**Tuning the volume per atom of WO3 (P6/mmm) by strain along [0001] under uniaxial stress**

The aim is to determine at which strain along [0001] under uniaxial stress the volume per atom of WO3 (P6/mmm) reaches 15.56 Å³, within 0.01 Å³. This is addressed with calculations at the SevenNet-0 level in SevenNet 0.13.0. Calculations are available only at -1.5, -1, -0.5 and 0 %.

Initially, a run is made at -1.5 %. It returns 15.49 Å³. Stretching a crystal usually gives it more volume, as is known. As the value so far is too low, the search continues with -0.5 %, which produces 15.63 Å³. On a linear estimate from the last two points, the target would be met at about -1.00 %. A run at -1 %, the nearest setting available, gives 15.56 Å³. This is within the tolerance of the target, and the search ends here.